### Search among gold-doped crystals for a target maximum gap near the Fermi level

This section searches 12 gold-doped crystals for a maximum gap near the Fermi level of 2.17 eV, within 0.07 eV. Each candidate is calculated in turn with r2SCAN+rVV10 in the unnamed code.

The distance to the site's neighbours of each candidate is known from earlier calculations. The table lists these values.

```
candidate	crystal structure	defect	mean distance to neighbours (Å)
WO3	P4/ncc	Au-doped, cell of 32 atoms	1.9486
ZnS	R3m	Au-doped, cell of 30 atoms	2.4449
ZnCu2SiTe4	I-42m	Au-doped, cell of 32 atoms	2.6971
Pb7Se2S5	P-1	Au-doped, cell of 28 atoms	2.9468
InSe	R3m	Au-doped, cell of 28 atoms	2.5760
Cu2HgSiTe4	I-42m	Au-doped, cell of 40 atoms	2.7185
HgCN2	P2_1/c	Au-doped, cell of 32 atoms	1.9785
GeSb2Te3S	R3m	Au-doped, cell of 28 atoms	2.6258
Nb2O5	C2/c	Au-doped, cell of 42 atoms	1.9876
Sb2Te3	R-3m	Au-doped, cell of 35 atoms	2.9512
Cs2YAgF6	Fm-3m	Au-doped, cell of 40 atoms	2.4407
ZnAlGaO4	Imma	Au-doped, cell of 28 atoms	2.1189
```

Among gold-doped crystals, a larger distance to the site's neighbours mostly goes with a smaller maximum gap near the Fermi level. The search uses this to pick candidates.

The first candidate is Au-doped Cs2YAgF6. Its maximum gap near the Fermi level comes out as 2.41 eV. This result is too high. A crystal with a larger distance to the site's neighbours is therefore next. This is Au-doped GeSb2Te3S, with a distance to the site's neighbours of 2.6258 Å. It gives 0.39 eV. A linear estimate gives about 2.4627 Å for the distance to the site's neighbours. Among the remaining crystals, Au-doped ZnS at 2.4449 Å is nearest. It gives 2.14 eV. The target of 2.17 eV is reached within the tolerance. This crystal is the answer, found after three runs.